Among 9 crystals that contain aluminium, a crystal with a bulk modulus within 5 GPa of 152 GPa is sought. Each candidate is calculated in turn with MACE-MPA-0+D3(BJ), using MACE.

The following table gives each candidate with its formation energy, taken from earlier calculations.

| candidate | structure | formation energy (eV/atom) |
|---|---|---|
| Al8Se7S | Cm | -0.6915 |
| Al2GaBSb4 | Pm | 0.1084 |
| Al4Ga2In2Te3Se5 | Pm | -0.4778 |
| Al4SbAsP2 | P-42m | -0.3726 |
| AlGaIn2Sb3As | Pm | -0.0983 |
| YAl2Ga4InN8 | Cm | -0.8239 |
| ScAlCu2O4 | C2/m | -2.3204 |
| AlGaIn2Se6 | P-6m2 | -0.5175 |
| Al8AsP7 | Cm | -0.5652 |

Among crystals that contain aluminium, a higher formation energy has mostly gone with a lower bulk modulus in earlier results, and the search uses this as a guide.

The search begins with Al8Se7S. Its bulk modulus is 34 GPa.

The value is too low, so we turn to ScAlCu2O4, whose formation energy is lower at -2.3204 eV/atom. Its result is 155 GPa.

This crystal satisfies the tolerance and is the one looked for, and the search concludes after two runs.